Biaxial strain in the (111) plane as a handle on the minimum optical phonon frequency of Li3Sb (Fm-3m)

The question is at which biaxial strain in the (111) plane the minimum optical phonon frequency of Li3Sb (Fm-3m) reaches 141.6 cm⁻¹, within 2.0 cm⁻¹. I answered it with PBE calculations in VASP. Only -2.4, -1.2, 0, +1.2 and +2.4 % are available as settings for the runs, so intermediate values can't be checked directly.

First run: 0 %, giving 168.5 cm⁻¹. Too high. With only one point it isn't clear which way to move, so I tried +2.4 % next and got 140.3 cm⁻¹. This one is inside the tolerance, which ends the search.